Suppose a minimum direct gap of 1.8 eV is required, within 0.1 eV. Which of 16 crystals of space group Cmc2_1 provides it? We calculate candidates one at a time, using SIESTA with PBE.

The volume per atom of each candidate is known from earlier calculations and is listed in the table below.

```
candidate	volume per atom (Å³)
MgSn2O3	17.88
Na2GeO3	14.57
TaBiO4	14.18
Sc2HfO5	13.67
Li2SiO3	10.20
Li2GeO3	11.23
Sc2SiO5	11.73
SrMgH4	12.67
ScTaO4	13.00
TaAlO4	12.23
LaTaN2F2	15.03
LaSbO4	14.44
Cs2S3	34.93
MgCd2O3	14.42
NaCuO2	12.49
Rb2S3	31.01
```

Among crystals of space group Cmc2_1, earlier results show that the minimum direct gap is mostly smaller where the volume per atom is larger. This rule guides the search.

Starting with Cs2S3, the calculation gives a minimum direct gap of 1.4 eV. To bring the value up, the next candidate has a smaller volume per atom: Rb2S3 (31.01 Å³). It returns 1.3 eV. The value for Rb2S3 went the wrong way, which shows that volume per atom alone does not decide the outcome. We go on. As the value falls short of the target, the next candidate should have a smaller volume per atom. This is LaTaN2F2, at 15.03 Å³, which gives 2.6 eV. To bring the result down, the search picks a crystal with a larger volume per atom: MgSn2O3 (17.88 Å³). It gives 1.8 eV. The search ends with MgSn2O3 at 1.8 eV, after four runs.